Among 10 crystals that contain copper, a crystal with a volume per atom of 16.13 Å³, within 0.40 Å³, is sought. Each candidate is calculated in turn with MACE-MPA-0 using MACE 0.3.16.

Known values of mean atomic mass for all candidates are given below.

\begin{tabular}{lrr}
\hline
candidate & structure & mean atomic mass (u) \\
\hline
Zn4Cu4AsP3 & P-43m & 56.96 \\
GaCuPt & half-Heusler & 109.45 \\
InCuO & Cmme & 64.79 \\
AlCu5Hg2 & I4/mmm & 93.24 \\
SrLuCuS3 & Cmcm & 70.39 \\
CuSe & NiAs type & 71.26 \\
Cr6Cu2CN & Fm-3m & 46.51 \\
Cs2InCuBr6 & Fm-3m & 92.36 \\
AlNiCu2 & R-3m & 53.19 \\
CuAu2Sn3 & P-3m1 & 135.60 \\
\hline
\end{tabular}

As a guide, earlier data on crystals that contain copper show that the volume per atom is mostly larger for those whose mean atomic mass is higher.

The first candidate is AlNiCu2, with a calculated volume per atom of 12.47 Å³.

The value lies below the target, so SrLuCuS3, whose mean atomic mass is higher at 70.39 u, is calculated next. It gives 21.06 Å³.

A linear estimate based on the last two results points to a mean atomic mass of about 60.52 u, and Zn4Cu4AsP3, the nearest remaining candidate at 56.96 u, yields 15.85 Å³.

The result agrees with the target of 16.13 Å³ within the tolerance. The search ends with this crystal.